We looked for a crystal among 12 crystals of two elements whose maximum zone-centre phonon frequency without LO shift is 167 cm⁻¹, within 20 cm⁻¹, calculating one candidate at a time using PET-MAD-S 1.6 in UPET.

Previous calculations already provide the mean nearest-neighbour distance for all candidates. They are collected in the table.

```
candidate,structure,mean nearest-neighbour distance (Å)
In2Pt,antifluorite,2.77
Nb3W,Fm-3m,2.84
SiGe,P-6m2,2.38
ReW7,P-4m2,2.59
GePb2,fluorite,3.10
Al2Ge,CdI2 type,2.81
InTe,rock salt,3.12
Si11Pb,Cm,2.38
PbF2,fluorite,2.57
Nb7V,I4/mmm,2.83
VAl5,R-3c,2.70
Si9Ge5,R3m,2.38
```

The choice is guided by earlier results for crystals of two elements. In these, crystals with a larger mean nearest-neighbour distance mostly have a lower maximum zone-centre phonon frequency without LO shift.

The first candidate is Al2Ge, whose maximum zone-centre phonon frequency without LO shift comes out at 275 cm⁻¹. Since the value is too high, the next candidate should have a larger mean nearest-neighbour distance. That is GePb2, at 3.10 Å, and it yields 91 cm⁻¹. That is too low, so a crystal with a smaller mean nearest-neighbour distance comes next: Nb3W, with a mean nearest-neighbour distance of 2.84 Å. It gives 194 cm⁻¹. Result: none. Judging by the results so far and the search rule, the mean nearest-neighbour distance of the wanted crystal should be between 2.84 Å and 3.10 Å. No candidate left to try has a mean nearest-neighbour distance in that range. The best result, 194 cm⁻¹, belongs to Nb3W.